Searching crystals that contain oxygen for a chosen mean nearest-neighbour distance

The task: find, among 10 crystals that contain oxygen, a crystal whose mean nearest-neighbour distance is 2.162 Å, within 0.010 Å. Each candidate gets its own revPBE calculation in Quantum ESPRESSO. The table lists the mean atomic mass of each candidate, which we already know.

```
candidate         structure  mean atomic mass (u)
SiO2                 P6_222                 20.03
Ba2ZnMoO6             Fm-3m                 53.20
Al2GaInO6                R3                 33.45
LaYAl2O6                R32                 37.78
LaYO3                  P3m1                 55.16
CaSnO3     cubic perovskite                 41.36
VInO4                  Cmmm                 38.29
PbZrO3     cubic perovskite                 69.28
LaLuO3                 P3m1                 72.38
Ba2ZnWO6              Fm-3m                 61.99
```

The choice follows a trend seen in earlier results for crystals that contain oxygen. Those with a higher mean atomic mass mostly have a larger mean nearest-neighbour distance.

1. We begin the search with SiO2 and obtain 1.627 Å.
2. The value is too low. Next comes Ba2ZnWO6, whose mean atomic mass of 61.99 u is higher, and it gives 2.164 Å.

This crystal meets the requirement, and we end the search.